We look among 13 crystals with the antifluorite structure for one with a minimum optical phonon frequency of 122 cm⁻¹, within 9 cm⁻¹. The minimum optical phonon frequency is calculated with PBEsol in Quantum ESPRESSO 7.5, one candidate after another. We begin from the mean nearest-neighbour distance of the candidates, taken from earlier calculations and given in the table that follows.

| candidate | mean nearest-neighbour distance (Å) |
|---|---|
| Mg2Ge | 2.75 |
| Ca2Pb | 3.26 |
| Ta2Ni | 2.55 |
| Mg2Pb | 2.96 |
| Be2Ge | 2.31 |
| Pt2Si | 2.46 |
| Mg2Si | 2.74 |
| Fe2Ni | 2.34 |
| V2Ni | 2.39 |
| Mg2C | 2.35 |
| Na2Te | 3.14 |
| Al2Cu | 2.48 |
| Hf2Ni | 2.65 |

To guide the choice, we rely on earlier results for crystals with the antifluorite structure: in these, a larger mean nearest-neighbour distance is mostly found together with a lower minimum optical phonon frequency. The search opens with Pt2Si, which gives 164 cm⁻¹. The result lies above the target, and we therefore turn to a crystal with a larger mean nearest-neighbour distance: Hf2Ni, whose mean nearest-neighbour distance is 2.65 Å. It gives 151 cm⁻¹. If the value changed linearly with the mean nearest-neighbour distance, the target would lie at about 3.07 Å. Of the candidates still open, Na2Te (3.14 Å) is the closest, and it gives 137 cm⁻¹. We are above the target, so a crystal with a larger mean nearest-neighbour distance comes next. For Ca2Pb, with 3.26 Å, the value is 128 cm⁻¹. This crystal therefore meets the target of 122 cm⁻¹ within the tolerance, and the search ends after four runs.